**Biaxial strain in the (11-20) plane as a control parameter for the mean nearest-neighbour distance of La2O3 (P-3m1)**

The biaxial strain in the (11-20) plane at which the mean nearest-neighbour distance of La2O3 (P-3m1) reaches 2.4025 Å, within 0.0020 Å, was determined from PBEsol calculations performed with VASP 6.6.1. Runs can be performed only at the settings -4.5, -3, -1.5 and 0 %, and no intermediate values are accessible.

The search was started at 0 %, where 2.4176 Å was found. The value obtained so far was too high. Since stretching a crystal usually moves its atoms apart, the search moved to -3 %, which gave 2.3864 Å.

From a straight line through the two most recent points, the target is expected at about -1.5 %. The run at -1.5 %, the nearest available setting, yielded 2.4021 Å. Agreement within the tolerance was thereby reached after three runs, and the search was ended.